## Which of the films with (100) faces has the required electron affinity?

Among 14 films with (100) faces, which one has an electron affinity equal to 3.5 eV, to within 0.1 eV? We answer this by calculating the electron affinity of candidates in turn, using r2SCAN in VASP 6.6.1. For each candidate the band gap has been calculated before, and the values are listed in the table.

```
candidate        crystal structure    film  band gap (eV)
GaTlSe2(100)                I4/mcm  11.9 Å           1.04
SrBrF(100)                  P4/nmm   8.3 Å           5.05
HfO2(100)                   Pca2_1   7.8 Å           4.62
PbHBrO(100)                   Pnma   7.3 Å           3.33
Sr2MgWO6(100)                 I4/m   8.3 Å           2.13
AlIn2Sb3(100)                I-4m2   4.5 Å           1.34
CO2(100)                  P4_12_12   4.0 Å           5.35
Cd3Se2S(100)                 I-4m2   6.5 Å           1.90
In5Sb2As3(100)               I-4m2   8.9 Å           0.88
GaAlN2(100)                  P-4m2  14.1 Å           2.54
Ba2SnPbO6(100)                I4/m   8.9 Å           0.84
Al2GaAs3(100)                 Imm2  12.1 Å           1.34
Al2GaSb2As(100)               Imm2   8.6 Å           1.17
Ga5As4P(100)                  Imm2   6.0 Å           0.55
```

Previous results for films with (100) faces suggest that a larger band gap generally accompanies a smaller electron affinity. The choice of candidate is guided by this.

Starting with AlIn2Sb3(100), the calculation gives 3.7 eV.

Too high, so a larger band gap is wanted. We take Cd3Se2S(100) (1.90 eV), which yields 4.0 eV.

With Cd3Se2S(100) the value has moved the wrong way, which shows that the band gap is not the only factor. We carry on with the search. Since the value is too high, we choose GaAlN2(100), with a larger band gap of 2.54 eV, and obtain 3.3 eV.

From a linear estimate, a band gap of about 2.36 eV should hit the target. Of the remaining crystals, Sr2MgWO6(100) is closest at 2.13 eV, and its result is 3.4 eV.

This is the crystal that meets the target of 3.5 eV, and we stop after four runs.